Which of 10 crystals of space group Cmc2_1 that contain sulfur has a band gap of 3.0 eV, within 0.1 eV? To answer this, the candidates are calculated one at a time with PBE in VASP. The table lists each candidate with its mean atomic mass, which is already known.

```
candidate	mean atomic mass (u)
Be3Te2S	52.4
Zr3S2	67.6
Mg2ZnS3	35.0
ZnCd2SeS2	72.2
Cd3SeS2	80.1
BeCd2S3	55.0
Mg2CdS3	42.9
Ge2Bi2S	119.1
MgCd2S3	57.6
Zn3Se2S	64.4
```

For crystals of space group Cmc2_1 that contain sulfur, a higher mean atomic mass mostly goes with a smaller band gap. The search uses this as a guide.

First, BeCd2S3 is calculated. The result is 2.0 eV.

The value is too low. So the search moves to a lower mean atomic mass. The next candidate is Mg2ZnS3 (35.0 u), which gives 3.0 eV.

This is the crystal that was looked for. The search ends here.